**Searching crystals that contain selenium for a wanted minimum direct gap**

We search 11 crystals that contain selenium for a minimum direct gap of 2.2 eV, within 0.1 eV. Each candidate needs its own calculation. These use WC in FLEUR. The atomic positions and cells had already been relaxed with PBE.

The table below lists the candidates with their known mean atomic mass.

```
candidate     structure  mean atomic mass (u)
MgZnSe2            R-3m                 61.91
CdPbSe2            P3m1                119.39
Li2Se      antifluorite                 30.95
Cd6Se5S            P3m1                 91.78
Zn2TeSe            P3m1                 84.33
ZrHfSe4           P-4m2                 97.60
K8SeO3            Pm-3m                 36.65
LaCuSeO          P4/nmm                 74.36
Pb3TeSe2           C2/c                151.19
K8SeS3            Pm-3m                 40.66
ZnSe           wurtzite                 72.18
```

We know something about crystals that contain selenium from earlier results. When their mean atomic mass rises, their minimum direct gap mostly falls. So a candidate with a higher mean atomic mass likely has a smaller minimum direct gap. First comes Cd6Se5S. The calculated minimum direct gap is 0.4 eV. The result is below the target. The next candidate should have a lower mean atomic mass. We take Li2Se, whose mean atomic mass is 30.95 u. It gives 3.2 eV. A linear estimate from the last two results points to a mean atomic mass near 52.67 u. The closest remaining candidate is MgZnSe2 (61.91 u). The result is 0.6 eV. A straight line through the last two results puts the target at a mean atomic mass of about 42.86 u. Of the remaining candidates, K8SeS3 comes nearest, with 40.66 u. It gives 2.2 eV. This crystal meets the tolerance. The search ends after four runs.